The following runs, performed with PBEsol in ABINIT 10.8.3, seek the pressure that brings the minimum direct gap of WO3 (ReO3 type) to 1.71 eV, with a tolerance of 0.01 eV. Calculations are available only at the following settings: 0, 5, 10 and 20 GPa.

Starting at 0 GPa, the value obtained is 1.66 eV. At the extreme setting used first, the value was too low. This leaves only the settings on one side to be tried. The run at 5 GPa gives 1.69 eV. A straight line through the last two runs reaches the target at about 8.3 GPa. The nearest available setting is 10 GPa, which gives 1.71 eV. The result is within the tolerance, so no further run is needed. In total, three runs were made.